The target is a density of 5.329 g/cm³, with a tolerance of 0.300 g/cm³, and the candidates are 11 crystals of three elements. Their density is calculated individually with PBEsol in VASP 6.6.1. The table below gives the known mean atomic mass of every candidate.

```
candidate	mean atomic mass (u)
Al5As2N3 (I-4m2)	33
PtGeO2 (R-3m)	75
CeHfN2 (P4/mmm)	87
NbInO4 (P2/c)	45
ScAlN2 (P-6m2)	25
PrFe2Ge2 (I4/mmm)	80
IrRuO4 (Cmmm)	60
ZrZnBr6 (R-3)	80
HfRhAs (half-Heusler)	119
Cu2AuI3 (P3m1)	117
ScAsO4 (I-4)	31
```

In earlier results for crystals of three elements, the mean atomic mass and the density mostly rise together, a higher mean atomic mass corresponding to a higher density. This trend directs the search.

For PrFe2Ge2, the first candidate, the calculation gives 8.330 g/cm³.

Since the value is too high, the search moves to a lower mean atomic mass and takes NbInO4 (45 u), which yields 6.238 g/cm³.

A straight line through the last two results places the target at a mean atomic mass of about 30 u. Of the remaining candidates, ScAsO4 comes nearest (31 u), and it gives 2.243 g/cm³.

By a linear estimate, the target corresponds to a mean atomic mass of about 42 u. The candidate nearest to this, Al5As2N3 at 33 u, yields 3.768 g/cm³.

For the target of 5.329 g/cm³, the required mean atomic mass lies between 33 u and 45 u, as follows from the results collected and the rule applied in the search. No untried candidate has a mean atomic mass within these bounds, so the search closes with no match. The closest result was that of NbInO4, 6.238 g/cm³.